The task is to find the strain along [100] under uniaxial stress at which Nb2ReMoS8 (Pmm2) has a density of 5.67 g/cm³, to within 0.01 g/cm³. The calculations use PBE+D3(BJ) in VASP. Only the settings -1.6, -0.8, 0, +0.8 and +1.6 % are available for runs.

Starting at +1.6 % gives 5.61 g/cm³. The value so far is too low. Since stretching a crystal usually lowers its density, the next run uses +0.8 %. It gives 5.64 g/cm³. A straight line through the last two points hits the target at about 0.00 %. At 0 %, the closest available, we obtain 5.67 g/cm³. The value is close enough to the target, so the search ends after three runs.